Our search covers 12 crystals that contain lithium. The target is a band gap of 5.7 eV with a tolerance of 0.2 eV. Each step is one calculation with HSE06@PBE in GPAW 26.7.0. Before these calculations, each structure had been relaxed with PBEsol. We start from what is known. The following table lists the mean atomic mass of each candidate.

\begin{tabular}{lr}
\hline
candidate & mean atomic mass (u) \\
\hline
Li2TaNbO6 (P4/m) & 38.4 \\
Li6SbAsO8 (P2) & 22.9 \\
CaLi2SiO4 (P3\_121) & 18.3 \\
Li3PO4 (Pnma) & 14.5 \\
NaLi2F3 (P2/m) & 15.6 \\
Li2TaSbO6 (R3) & 41.3 \\
BaLi2MgP2O8 (P-3m1) & 26.1 \\
LiMgAs (Pnma) & 35.4 \\
Li3BrO (Pm-3m) & 23.3 \\
LiZnF3 (cubic perovskite) & 25.9 \\
LiNbN2 (R-3m) & 32.0 \\
LiIn2AgSe4 (I-4) & 82.5 \\
\hline
\end{tabular}

Among crystals that contain lithium, a higher mean atomic mass has mostly gone with a smaller band gap in earlier results. This helps us decide which candidate to try.

We start the search with Li2TaNbO6 and obtain 3.9 eV.

The value is below the target. We therefore choose LiZnF3, which has a lower mean atomic mass of 25.9 u, and obtain 5.6 eV.

The result lies within the tolerance, so we have found the crystal we wanted after two runs.